Screening crystals that contain vanadium for a wanted bulk modulus

For a set of 12 crystals that contain vanadium, the task is to find one with a bulk modulus of 169.1 GPa, within 6.0 GPa. Candidates are calculated one by one with PET-OMAD-S in UPET 0.3.1.

Earlier calculations provide the formation energy of each candidate, as listed below.

| candidate | structure | formation energy (eV/atom) |
|---|---|---|
| Ta2V3MoC6 | P3m1 | -0.46 |
| VWSi3Ge | Amm2 | -0.39 |
| ScNbVMo | Pm | 0.13 |
| NbVC2 | R3m | 0.12 |
| NbVMo2 | P2/m | -0.06 |
| V2WGe6 | C222 | -0.18 |
| VAlRe2 | F-43m | -0.11 |
| TaVWN3 | Amm2 | -1.03 |
| Ta3V | Fm-3m | 0.04 |
| HfV2CN2 | P3m1 | -1.14 |
| V2SiGe | Pmmm | -0.26 |
| TiVC2 | P-6m2 | -0.49 |

The next candidate was chosen using a trend from earlier results for crystals that contain vanadium: a higher formation energy mostly goes with a lower bulk modulus.

For the first candidate, TiVC2, the result is 221.2 GPa. This is too high, so a crystal with a higher formation energy is next: VAlRe2, whose formation energy is -0.11 eV/atom. It gives 256.5 GPa. VAlRe2 moves the result away from the target instead of closer, so other factors besides the formation energy matter. The search goes on. Since the value is too high, the next candidate is ScNbVMo, with a higher formation energy of 0.13 eV/atom. Its result is 134.7 GPa. A straight line through the last two results suggests a formation energy near 0.06 eV/atom. Of those remaining, Ta3V (0.04 eV/atom) is closest, and it gives 171.3 GPa. The search stopped here, since this crystal gives the required value within the tolerance.